This section determines the share of Sb replaced by As at which Sb2Se3 (Pnma) has a mean nearest-neighbour distance of 2.65 Å, to within 0.01 Å, using r2SCAN+D3(BJ) calculations in VASP 6.6.1. Only a fixed set of settings could be run, namely 0, 37.5, 62.5, 75 and 100 %.

A first run at 75 % resulted in 2.47 Å. The result lay below the target, and with only one run the direction was unclear. A run at 62.5 % gave 2.50 Å. The change was in the right direction but too small. A run at 37.5 % gave 2.55 Å. The last step went the right way but not far enough, so I continued to 0 %, which gave 2.65 Å. The result meets the target of 2.65 Å within the tolerance, which ended the search after four runs.